To find the biaxial strain in the (0001) plane that gives Zn2NiO3 (P-3m1) a mean nearest-neighbour distance of 2.0850 Å within 0.0010 Å, I ran r2SCAN+rVV10 calculations in the unnamed plane-wave code. The available settings for runs are -3, -2, -1 and 0 %, and no others.

Run one, at 0 %: 2.1068 Å. The value so far is too high. Since stretching a crystal usually moves its atoms apart, the next run was −1 %, which gave 2.0993 Å.

A linear estimate through the last two runs gives about −2.9 %. −3 % is the nearest setting there, with 2.0849 Å. −3 % gives 2.0849 Å, which meets the target. The search took three runs.